We calculate the bulk modulus of 14 crystals of space group Pm one after the other with MACE-MPA-0 in MACE, until a value lies within 5.0 GPa of 142.4 GPa. The table below lists the mean nearest-neighbour distance of every candidate, taken from earlier calculations.

```
candidate      mean nearest-neighbour distance (Å)
Co3NiGe2                                     2.376
Zn2Cd2Se3S                                   2.485
Mg5ZnTeSe3S2                                 2.519
Co2NiPdGe4                                   2.377
VCo3Ni2SiGe2                                 2.335
Si10GeSn                                     2.391
NaLiHf4Bi2O12                                2.129
La8Te3Se3N4                                  2.645
ZrNi3Si3Ge                                   2.359
Ni4SiSn3                                     2.453
Zr3TiAl3Ga                                   2.892
NiPdRu2Si4                                   2.399
NiPdSi2                                      2.345
ZrTaSi2                                      2.538
```

Among crystals of space group Pm, a larger mean nearest-neighbour distance has mostly gone with a lower bulk modulus in earlier results, and the search uses this as a guide.

1. First, NiPdSi2 is calculated. Its bulk modulus is 152.8 GPa.
2. Since the value is above the target, the next candidate has a larger mean nearest-neighbour distance: Co2NiPdGe4 at 2.377 Å, giving 132.9 GPa.
3. To bring the value up, ZrNi3Si3Ge is chosen for its smaller mean nearest-neighbour distance of 2.359 Å. It yields 139.2 GPa.

With this result the crystal in question is found, after three runs.